In this part we want to find the pressure at which the volume per atom of ZnGeSeS (P-6m2) reaches 25.0 Å³, within 0.2 Å³. To answer this we ran calculations with rev-vdW-DF2 in VASP. Our choice was restricted to the settings we could actually run, which were 0, 1.5, 3 and 6 GPa.

The run at 0 GPa comes out at 26.7 Å³. So far the value is too high. We know that pressure lowers the volume per atom, so the next step was 3 GPa, which gave 24.1 Å³.

From a straight line through the last two runs we expect the target at about 2.0 GPa. The nearest setting is 1.5 GPa, giving 25.1 Å³. That lies within the tolerance of the target, so no more runs are needed.